At which pressure does the change in volume per atom of Lu2Sc2Si3 (P-6m2) reach -2.5 %, within 0.3 %? Calculations with PBEsol in VASP answer the question. Calculations are available only at 2, 4, 6 and 8 GPa.

The calculation at 8 GPa, the first in the series, gives -9.3 %. At the first setting, which lies at the edge of the range, the value was too low. The search continues on the only side left, with 6 GPa, and the result is -7.3 %. Drawing a straight line through the last two results puts the target near 1.2 GPa. The run is made at 2 GPa, the nearest available setting, and gives -2.7 %. That is close enough to the target of -2.5 %, and the search stops here.

Each of the runs described so far appears in the table below, in the order in which it was carried out.

| pressure (GPa) | change in volume (%) |
|---|---|
| 8 | -9.3 |
| 6 | -7.3 |
| 2 | -2.7 |